Our question is which of 11 crystals of four elements has a shear modulus of 41.34 GPa, allowing a tolerance of 3.00 GPa. We calculate the shear modulus with MACE-MPA-0+D3(BJ) in MACE, one candidate after another.

Before we start, it helps to look at what earlier calculations tell us. The following table gives the volume per atom for each candidate.

```
candidate           volume per atom (Å³)
ZrHfSn2O8 (Cmm2)                   12.63
ZrHfSN2 (Cm)                       13.87
Bi5SbTe4S5 (Cm)                    29.31
Na2TaNbO6 (Fm-3m)                  12.57
Rb2KNaS6 (Cm)                      27.22
CsZr2BiO6 (P4/mmm)                 14.81
ZnCdP2O7 (C2)                      11.67
Mg2TiSnO6 (R3)                     10.96
K2LaLuTe4 (C2/m)                   35.31
Ga5SbAs2P2 (R3m)                   22.80
Cs2ZnS2O6 (R-3m)                   17.16
```

For crystals of four elements, earlier results suggest that a larger volume per atom usually goes together with a lower shear modulus. This gives us a useful hint about which candidate to try next.

1. We begin with ZrHfSN2, whose shear modulus comes out as 59.47 GPa.
2. This is too high, so we next try a crystal with a larger volume per atom: Cs2ZnS2O6, whose volume per atom is 17.16 Å³. It gives 17.01 GPa.
3. From a linear estimate based on the last two results, the target lies at a volume per atom of about 15.27 Å³. Among those left, CsZr2BiO6 is nearest (14.81 Å³) and gives 40.51 GPa.

So this is the crystal we were looking for, with a result close enough to 41.34 GPa. The search took three runs.